Among 10 crystals that contain copper, which one has a minimum direct gap of 2.34 eV to within 0.09 eV? We calculate the minimum direct gap with mTASK in VASP, taking one candidate at a time. Before these calculations, the structures were relaxed with a different method, HSE06. As a guide, the following table lists the known mean atomic mass of each candidate.

```
candidate    structure  mean atomic mass (u)
Cu2SiS3         Cmc2_1                 41.89
InCuTe2          I-42d                108.39
CuScO2            R-3m                 35.12
AlCuO2            R-3m                 30.63
SrCu2O2       I4_1/amd                 49.34
CdCuAgSiTe4        I-4                102.79
Cu2ZnSnS4          I-4                 54.93
CuCSN           P6_3mc                 30.41
GaCd2CuS4        I-42m                 60.79
Ga2CuAgSe4         I-4                 78.34
```

Earlier results for crystals that contain copper show that those with a higher mean atomic mass mostly have a smaller minimum direct gap. We use this to guide the choice among the candidates.

The search opens with CuCSN, which gives 3.73 eV.

We are above the target, so a crystal with a higher mean atomic mass comes next. For GaCd2CuS4, with 60.79 u, the value is 1.81 eV.

The linear estimate from the last two results is a mean atomic mass of about 52.40 u. Among the remaining crystals, Cu2ZnSnS4, with 54.93 u, is nearest, and its value is 1.08 eV.

Contrary to the rule of thumb, Cu2ZnSnS4 takes us further from the target. The mean atomic mass evidently does not decide the matter alone, and we continue. Since the value is too low, we choose AlCuO2, which has a lower mean atomic mass of 30.63 u. The calculation yields 3.36 eV.

A straight line through the last two results puts the target at a mean atomic mass of about 41.50 u. Of the candidates left, Cu2SiS3 comes nearest, at 41.89 u, and it gives 2.36 eV.

Since the result falls within the tolerance, the search ends with this crystal.